At which share of O replaced by N does the lattice parameter a of SnSiO4 (Cmmm) reach 6.275 Å, within 0.002 Å? We answer this with PBEsol calculations in VASP. Only 0, 6.25, 12.5 and 25 % are available as settings for the runs.

Starting at 25 %, we obtain 6.323 Å.
Our first run sits at an extreme setting, and its value comes out too high. Only settings on one side remain, so we try 6.25 % next, which gives 6.290 Å.
The direction is right but the step falls short. A run at 0 % gives 6.275 Å.
That is within the tolerance, so no further runs are needed.